Our target is a band gap of 1.85 eV, with a tolerance of 0.20 eV, somewhere among 13 crystals of two elements. We calculate the candidates one by one with SCAN in GPAW 26.7.0. All structures were first relaxed with r2SCAN+D3(BJ) and then used as they were.

The following table gives the known mean atomic mass of each candidate.

```
candidate    structure  mean atomic mass (u)
GeO2         CdI2 type                    35
Se3Cl2          P2_1/c                    62
SiI4             P-43m                   107
GaTe       zinc blende                    99
SiCl3             C2/m                    34
SnO2         CdI2 type                    50
ZrSe2         I4_1/amd                    83
BiI           P6_3/mmc                   168
CdCl2             R-3m                    61
TaO2         CdI2 type                    71
HBr             Cmc2_1                    40
ZrTe2        CdI2 type                   115
InTe             P-6m2                   121
```

In earlier results for crystals of two elements, the band gap has mostly been smaller where the mean atomic mass is higher, so the mean atomic mass serves as a guide for picking candidates.

1. For the first candidate, SnO2, the calculation gives 2.58 eV.
2. Since the value is too high, we pick Se3Cl2, whose mean atomic mass is higher at 62 u. The calculation gives 1.84 eV.

This is the crystal the search was looking for.